We sought which of 10 crystals that contain silicon has a mean nearest-neighbour distance of 2.41 Å, within 0.01 Å, calculating the mean nearest-neighbour distance one candidate at a time with r2SCAN in VASP.

The table below gives the known mean atomic mass for all candidates.

| candidate | mean atomic mass (u) |
|---|---|
| Si5Ge (P-3m1) | 36 |
| Pd8SiGe3 (Pmm2) | 91 |
| MnAgSi (half-Heusler) | 64 |
| Pd3Pt2Si3Ge2 (P3m1) | 94 |
| ZrTa2NiSi4 (Pm) | 78 |
| Co3IrSi3Ge (R3) | 66 |
| CoNiIrSi6 (P3m1) | 53 |
| Sr2SiO4 (I4/mmm) | 38 |
| HfPtSi2 (Pmma) | 107 |
| PdSiAs (half-Heusler) | 70 |

Among crystals that contain silicon, a higher mean atomic mass has mostly gone with a larger mean nearest-neighbour distance in earlier results, and the choice of candidates is guided by this. We began with Co3IrSi3Ge, whose mean nearest-neighbour distance comes out as 2.34 Å. Since the result falls short of the target, we moved to a higher mean atomic mass and calculated ZrTa2NiSi4 (78 u), obtaining 2.41 Å. This crystal is therefore the one that was looked for, and the search ends after two runs.